Finding a crystal with the right volume per atom among crystals of space group P-3m1

Which of these 10 crystals of space group P-3m1 has a volume per atom of 9.7 Å³? We accept anything within 0.7 Å³ and check candidates one by one with PBE calculations in VASP 6.6.1. To guide the choice we have the mean atomic mass for all candidates, as listed here.

| candidate | mean atomic mass (u) |
|---|---|
| PdPt2 | 165.53 |
| Cu2Pt3 | 142.47 |
| Hf2TiC3 | 73.48 |
| NbCr2C3 | 38.82 |
| Li2HfN2 | 44.08 |
| Hg3Bi2 | 203.95 |
| Zr2HfC3 | 66.16 |
| SrZn2Sb2 | 92.38 |
| LuScO3 | 53.58 |
| TiNbMn4 | 60.09 |

Earlier results give a useful rule for crystals of space group P-3m1: where the mean atomic mass is higher, the volume per atom is mostly larger as well. We let this guide the choice.

Starting with Hf2TiC3, the volume per atom is 11.8 Å³. Too high. LuScO3, whose mean atomic mass is 53.58 u, is lower in mean atomic mass and gives 12.0 Å³. That went the wrong way: LuScO3 took us away from the target. The mean atomic mass is only a rough guide. Since the target has been exceeded, NbCr2C3 is chosen for its lower mean atomic mass of 38.82 u, and it gives 9.6 Å³. So this crystal is the one we wanted, and we are done.